The search seeks, among 8 crystals of space group P-3m1 that contain selenium, one with a density of states near the Fermi level of 0.22 states/eV per atom to within 0.01 states/eV per atom, calculating each candidate in turn with PBE in FLEUR MaX-R8.1. All structures are those obtained by prior relaxation with PBEsol. For each candidate the mean atomic mass is known beforehand:

<table>
<tr><th>candidate</th><th>mean atomic mass (u)</th></tr>
<tr><td>Cd3Te2Se</td><td>111.90</td></tr>
<tr><td>FeNiSe2</td><td>68.12</td></tr>
<tr><td>MnCrSe2</td><td>66.22</td></tr>
<tr><td>Al2GaInSe6</td><td>71.23</td></tr>
<tr><td>CrNiSe2</td><td>67.16</td></tr>
<tr><td>Cd3TeSe2</td><td>103.80</td></tr>
<tr><td>CrFeSe2</td><td>66.45</td></tr>
<tr><td>Zn3TeSe2</td><td>80.28</td></tr>
</table>

Earlier results for crystals of space group P-3m1 that contain selenium show that those with a higher mean atomic mass mostly have a lower density of states near the Fermi level, which guides the choice of candidates.

1. Starting with Zn3TeSe2, the result is 0.24 states/eV per atom.
2. The value is too high. Cd3TeSe2 is calculated next, because its mean atomic mass of 103.80 u is higher. The result is 0.22 states/eV per atom.

This crystal meets the criterion, and the search concludes after two runs.